Using MS2 in GPAW, the formation energy is calculated for one candidate after another, in order to find which of 8 crystals with the cubic perovskite structure reaches −2.440 eV/atom within 0.070 eV/atom.

The volume per atom of each candidate is known from earlier calculations and is listed below.

```
candidate  volume per atom (Å³)
SnPbO3                    13.45
RbPbI3                    49.33
CsPbI3                    49.76
PbZrO3                    14.25
HfPbO3                    14.04
PbTiO3                    12.17
TlPbI3                    48.50
NaPbI3                    48.66
```

Earlier results for crystals with the cubic perovskite structure show that those with a larger volume per atom mostly have a higher formation energy. This guides the choice of candidates. The first candidate is CsPbI3, whose formation energy comes out as −1.167 eV/atom. As the value exceeds the target, the next candidate should have a smaller volume per atom. This is HfPbO3, at 14.04 Å³, which gives −2.479 eV/atom. This crystal therefore satisfies the condition, and the search ends after two runs.